For CaZn2Sb2 (P-3m1), find the pressure that gives a lattice parameter c of 7.3747 Å, to within 0.0200 Å. You compute each setting with r2SCAN in VASP. Only the settings 0, 1.5, 3 and 6 GPa are available for runs.

A first calculation at 0 GPa gives 7.4685 Å.
So far the result is too high. We know that pressure usually shortens the lattice parameters. This tells us which side to search, and the next run uses 1.5 GPa, which gives 7.3828 Å.
The value is within the tolerance, and the search ends after two runs.